We searched among 11 crystals that contain bismuth for one with a minimum direct gap of 4.2 eV, within 0.1 eV, calculating the minimum direct gap of one candidate at a time with PBEsol in VASP 6.6.1. Before these calculations, the crystal structures had been relaxed with PBE.

The mean atomic mass of each candidate was already known and was listed in the table below.

\begin{tabular}{lrr}
\hline
candidate & structure & mean atomic mass (u) \\
\hline
Sc3BiO6 & R3 & 43.98 \\
Cs4NbBiCl12 & R-3m & 69.94 \\
KSrZrBiO6 & F-43m & 52.29 \\
Sc2AlBiO6 & R3 & 42.19 \\
B3BiO6 & C2 & 33.74 \\
ScBiO3 & R3m & 60.39 \\
LiTi2BiO6 & P4/mmm & 40.76 \\
BiF3 & Pnma & 66.49 \\
ScAl2BiO6 & R3 & 40.39 \\
SrCuBiSe3 & Cmcm & 99.51 \\
SrCuBiO3 & Cmcm & 68.02 \\
\hline
\end{tabular}

Among crystals that contain bismuth, earlier results showed that the minimum direct gap was mostly smaller where the mean atomic mass was higher. The search followed this trend. We began with KSrZrBiO6 and obtained 1.2 eV. Since the value was below the target, the search moved to a lower mean atomic mass with B3BiO6, at 33.74 u, which gave 4.2 eV. The result was within the tolerance of the target, which identified this crystal as the one sought.